For Cs2LiYCl6 (Fm-3m), which pressure gives a density of 3.98 g/cm³, within 0.03 g/cm³? Each run is a PET-OMat-S+D3(BJ) calculation in UPET. Runs can be made only at 0, 1.5, 3 and 6 GPa. Settings in between cannot be run.

First run: 3 GPa, giving 3.72 g/cm³. Because pressure raises the density and the current value is too low, the next setting to try is 6 GPa. This yields 3.97 g/cm³. The tolerance is met. The search stops here.